Ti (hcp): setting the shortest interatomic distance by uniaxial strain along x

For Ti (hcp), we search for the uniaxial strain along x that gives a shortest interatomic distance of 2.877 Å, with a tolerance of 0.001 Å. The calculations use r2SCAN in the unnamed plane-wave code. You can pick from -0.39, -0.26, 0 and +2.4 %, and no other settings are possible for the runs.

Starting at 0 %, we obtain 2.872 Å. We know that stretching a crystal usually moves its atoms apart. With the current value too low, that points towards +2.4 %, and the run there gives 2.878 Å. The result lies within the tolerance, which completes the search.